We look for a crystal with a band gap of 3.882 eV, within 0.200 eV. There are 11 crystals that contain lutetium to choose from. Each candidate is calculated on its own, with PBE in Quantum ESPRESSO 7.5. Structure relaxation was a separate step. It used another method, PBEsol. The mean atomic mass of each candidate is already known. It is listed below.

```
candidate  structure  mean atomic mass (u)
LuS        rock salt                   104
BaLu2Ti        P-6m2                   134
LuPtSn2       P4/mmm                   152
LaLu2YO6      P4/mmm                    67
LuScO3          P3m1                    54
LuAlO3        P2_1/m                    50
LuScO3        I4/mcm                    54
LuScSi2O7         C2                    35
Lu3InN4       P4/mmm                    87
LuTaSi2O8      I-4m2                    45
LuYAl2O6         R32                    41
```

For crystals that contain lutetium, earlier results show that a higher mean atomic mass mostly goes with a smaller band gap. We use this to pick the next candidate. Candidate 1 is LuYAl2O6. We get a band gap of 5.420 eV. The value is above the target. So the next crystal should have a higher mean atomic mass. LaLu2YO6 has 67 u, and it gives 2.059 eV. The result is too low. Next comes a crystal with a lower mean atomic mass. We take LuAlO3 (50 u) and get 3.898 eV. This is the crystal we were looking for.